For InP (zinc blende), the question was which strain along [110] under uniaxial stress would bring the transverse strain to 0.56 %, within 0.08 %. Runs with GFN1-xTB in tblite 0.8.0 were made to settle it. Only -2.4, -1.2, +1.2 and +2.4 % were open to calculation, so the answer had to be chosen from among these values.

A first run was made at -2.4 %. It gave 0.77 %. At this stage the value was too high. It is known that a crystal that is stretched in one direction usually shrinks across it. The search therefore continued with +1.2 %, and the result was -0.39 %.

Drawing a straight line through the last two results, we estimated the target at about -1.7 %. We ran at -1.2 %, the nearest available setting, and obtained 0.39 %. The settings -2.4 % and -1.2 % were neighbours, and the target of 0.56 % lay between their results. Neither result fell within the tolerance, so the search ended without a match. The closer of the two was -1.2 %, with 0.39 %. A straight line between the two results reached the target at about -1.7 %.